# Selecting from crystals that contain phosphorus by Debye temperature

Among 14 crystals that contain phosphorus, we seek one with a Debye temperature of 211.6 K (within 10.0 K). Candidates are calculated singly, with SevenNet-l3i5 in SevenNet, until one meets this.

The mean atomic mass is already known for every candidate and is listed in the table below.

```
candidate	mean atomic mass (u)
Al2BiP (R-3m)	73
Al3P2N (I-4m2)	26
TaNbP2 (Pmma)	84
PtP2 (C2/c)	86
AlGa4SbAs3P (Cm)	68
GdP (rock salt)	94
Rb2Cd8AsP5 (P2/m)	81
Al3BAs2P2 (Pmm2)	38
Al3Ga3AsP5 (Cm)	43
Ga4In2AsP5 (Cm)	62
Ga7SbAs2P4 (Cm)	63
AlGa3In2P6 (P3m1)	54
In5SbAs3P (R3m)	95
Al5AsP4 (R3m)	33
```

Among crystals that contain phosphorus, a higher mean atomic mass has mostly gone together with a lower Debye temperature in earlier results, and this is used to choose among the candidates.

The search begins with Al3BAs2P2, for which the calculation gives 445.0 K.

That is too high, so the next candidate is a crystal with a higher mean atomic mass: GdP, whose mean atomic mass is 94 u. It gives 298.6 K.

The result is above the target. We therefore move to a higher mean atomic mass and take In5SbAs3P (95 u), which gives 211.0 K.

This is the crystal that was sought, so the search stops after three runs.